## Looking through crystals of space group Pmm2 that contain nitrogen for a given transverse speed of sound

So here's the problem: of 13 crystals of space group Pmm2 that contain nitrogen, which one has a transverse speed of sound of 3.3 km/s, to within 0.1 km/s? We'll compute the transverse speed of sound one candidate at a time, with MACE-MPA-0 in MACE. Earlier calculations give us the mean nearest-neighbour distance for each candidate. They are collected here:

\begin{tabular}{lr}
\hline
candidate & mean nearest-neighbour distance (Å) \\
\hline
Nb7MoN8 & 2.20 \\
HfTiNb2N4 & 2.19 \\
ZrHf2CrN4 & 2.19 \\
Al2GaBN4 & 1.81 \\
NbVCN & 2.15 \\
Hf2SN & 2.41 \\
In4SbAsN2 & 2.36 \\
TiNbN2 & 2.18 \\
CrMo7N8 & 2.13 \\
TiNbCN & 2.21 \\
Al3Ga3As5N & 2.38 \\
GaIn5N6 & 2.11 \\
ZrHf2NbN4 & 2.23 \\
\hline
\end{tabular}

So for crystals of space group Pmm2 that contain nitrogen, the earlier results suggest a rule: when the mean nearest-neighbour distance is larger, the transverse speed of sound is mostly lower. We use that to pick candidates. So we try Al3Ga3As5N first, and the transverse speed of sound is 2.6 km/s. We're under the target, so the next candidate should have a smaller mean nearest-neighbour distance. ZrHf2NbN4 has 2.23 Å, and it comes out at 3.2 km/s. That meets the target of 3.3 km/s within the tolerance, so this crystal is the answer. The search took two runs.